### Finding the share of Se replaced by S that gives MgSe (rock salt) a chosen lattice parameter a

Using MACE 0.3.16 with MACE-MPA-0+D3(BJ), we search for the share of Se replaced by S at which MgSe (rock salt) reaches a lattice parameter a of 5.42 Å, within 0.01 Å. Calculations are available only at the following settings: 0, 25, 50 and 100 %.

A first run at 100 % yields 5.14 Å.
Since the first run already sat at one end of the range of settings and its value was too low, the remaining candidates all lie on one side of it. Of these, 25 % comes next, and it gives 5.35 Å.
The change was in the right direction but not large enough. So we move further, to 0 %, which gives 5.42 Å.
This lies close enough to the target, and we stop here.